We now ask which of 13 crystals that contain zinc has an elastic constant C44 of 31.47 GPa, within 2.00 GPa, calculating the elastic constant C44 for one candidate at a time with PBE+D3(BJ) in SIESTA. From earlier calculations we already know the mean nearest-neighbour distance of each candidate, as listed in the following table.

| candidate | structure | mean nearest-neighbour distance (Å) |
|---|---|---|
| MgZnHg2Te4 | I-4 | 2.7266 |
| Zn3CdO4 | P-43m | 2.0135 |
| ZnCdHgSe3 | P3m1 | 2.5810 |
| ZnSiN2 | R-3m | 1.9919 |
| MgZn3Te2S2 | P3m1 | 2.4873 |
| ZnCdHgS3 | P3m1 | 2.4541 |
| ZnCdTe2 | P3m1 | 2.7095 |
| CdZnS2 | P3m1 | 2.3960 |
| ZnHgS2 | P3m1 | 2.4019 |
| MgZnO2 | I-42d | 1.9616 |
| ZnSe | zinc blende | 2.4718 |
| CaZn3O4 | P-43m | 2.0274 |
| ZnCdSe2 | P3m1 | 2.5204 |

Since earlier results for crystals that contain zinc mostly pair a larger mean nearest-neighbour distance with a lower elastic constant C44, we can use the mean nearest-neighbour distance to steer the search among these candidates. Our first choice is ZnCdHgS3, for which we obtain 15.75 GPa. As the last result is too low, we pick CdZnS2, whose mean nearest-neighbour distance of 2.3960 Å is smaller, and find 21.35 GPa. Since the value is too low, the search turns to a smaller mean nearest-neighbour distance, choosing CaZn3O4 (2.0274 Å). It gives 27.57 GPa. To raise the result, a candidate with a smaller mean nearest-neighbour distance is selected: MgZnO2 (1.9616 Å), giving 70.79 GPa. A straight line through the last two results puts the target at a mean nearest-neighbour distance of about 2.0215 Å. Of the crystals left, Zn3CdO4 comes nearest, with 2.0135 Å, and it gives 49.52 GPa. So the search comes to an end without finding the crystal. If the guiding rule holds, its mean nearest-neighbour distance ought to lie between 2.0135 Å and 2.0274 Å, and the results gathered so far agree with that, but no candidate we have not yet tried has a mean nearest-neighbour distance in this range. The closest value we obtained was 27.57 GPa, for CaZn3O4.